# Which of the crystals that contain sodium reaches the wanted band gap

This section follows a search through 10 crystals that contain sodium for a band gap of 6.9 eV, with a tolerance of 0.2 eV, where each candidate was calculated in turn with PBEsol in GPAW 26.7.0. For each candidate, the formation energy is already known from previous calculations and is shown below.

```
candidate   structure  formation energy (eV/atom)
Na2Li2SeS         R3m                       −1.11
CsNaPb2Br6     P4/mmm                       −1.25
Na2TaNbO6         R-3                       −2.62
Na2Au2TeSe       P4mm                       −0.42
Na2ZnSiO4      C222_1                       −2.14
Na4TiSiF12       R-3m                       −3.05
NaMgF3           Pnma                       −3.23
NaMgHBr2         P2/m                       −1.15
Na3LiGa4S8        P-4                       −0.97
Na6SeC          P-6m2                        0.15
```

The choice of candidates was guided by a trend seen earlier for crystals that contain sodium: where the formation energy is higher, the band gap is mostly smaller.

1. The search begins with Na2Au2TeSe, which gives a band gap of 0.0 eV.
2. As the result falls short of the target, Na4TiSiF12, with a lower formation energy of −3.05 eV/atom, is calculated next and gives 5.1 eV.
3. The value is too low, which points to a crystal with a lower formation energy, and NaMgF3, whose formation energy is −3.23 eV/atom, yields 6.9 eV.

This is the crystal that was sought, and the search ends here.